Progress on screening crystals with the cubic perovskite structure by band gap

The aim here is to find, among 9 crystals with the cubic perovskite structure, one with a band gap of 9.6 eV to within 0.2 eV. Each candidate gets its own HSE06 calculation in VASP 6.6.1, one after the other. All geometries come from an earlier relaxation with r2SCAN.

Each candidate's mean atomic mass is known in advance, and the list is below.

```
candidate  mean atomic mass (u)
RbMgF3                     33.4
SrTiO3                     36.7
SrHfO3                     62.8
AgNbO3                     49.8
BaPbO3                     78.5
BaTiS3                     56.3
RbCdF3                     51.0
CsSnCl3                    71.6
CsPbCl3                    89.3
```

Previous calculations on crystals with the cubic perovskite structure show a pattern: where the mean atomic mass is higher, the band gap is mostly smaller. This steers our choice. We began with AgNbO3, whose band gap comes out at 2.6 eV. Since we fell short, the next candidate is RbMgF3, whose mean atomic mass is lower at 33.4 u. It comes out at 9.6 eV. This crystal meets the target of 9.6 eV, which completes the search.